This brief searches 10 films that contain oxygen for one whose ionisation energy is 9.0 eV, to within 0.2 eV. Each candidate is calculated in turn with HSE06@PBE, using GPAW. Structural relaxation was done beforehand, with PBEsol. The table lists the band gap of each candidate, taken from earlier calculations.

| candidate | crystal structure | film | band gap (eV) |
|---|---|---|---|
| AlGa2InO6(100) | – | 12 Å, In at the surface | 3.99 |
| HfO2(100) | rutile | 9.6 Å | 6.11 |
| BaTaSbO6(11-20) | P312 | 5.4 Å | 4.41 |
| MgSiO3(001) | C2/c | 4.9 Å | 5.10 |
| MgTa2O6(100) | P4_2/mnm | 9.5 Å | 5.23 |
| NaLaO2(11-20) | R-3m | 7.3 Å | 3.72 |
| SrBiSbO6(11-20) | P312 | 5.4 Å | 2.97 |
| NbNO(100) | I4_1md | 7.8 Å | 2.91 |
| Si5S2O8(100) | – | 10 Å, S at the surface | 1.66 |
| LuNbO4(110) | I4_1/amd | 5.0 Å | 5.51 |

For films that contain oxygen, earlier results suggest that the band gap and the ionisation energy tend to rise together. Candidates with a larger band gap are therefore expected to have a higher ionisation energy.

First in line is BaTaSbO6(11-20), with a calculated value of 7.7 eV.

The value falls short of the target, so the next choice is LuNbO4(110), whose band gap is larger at 5.51 eV. Its result is 8.7 eV.

A linear estimate from the last two results places the target near a band gap of 5.84 eV. The closest remaining candidate is HfO2(100) (6.11 eV), which yields 9.0 eV.

The search is complete. The 9.0 eV found for HfO2(100) lies within the tolerance.